### Finding the share of Ag replaced by Cu that gives Ag (fcc) a wanted mean nearest-neighbour distance

The task in this entry is to find the share of Ag replaced by Cu at which the mean nearest-neighbour distance of Ag (fcc) comes to 2.63 Å, with a tolerance of 0.01 Å. I use r2SCAN+D3(BJ)-ATM in the unnamed code. Only the settings 0, 25, 62.5, 75 and 100 % are open to calculation.

The first run, at 62.5 %, gives 2.66 Å.

Too high. To find the direction I need a second point, and at 0 % I obtain 2.89 Å.

From the last two runs, a straight line points to about 71 %. At 75 %, the nearest available setting, the result is 2.63 Å.

The result falls inside the tolerance, and I stop the search at this point.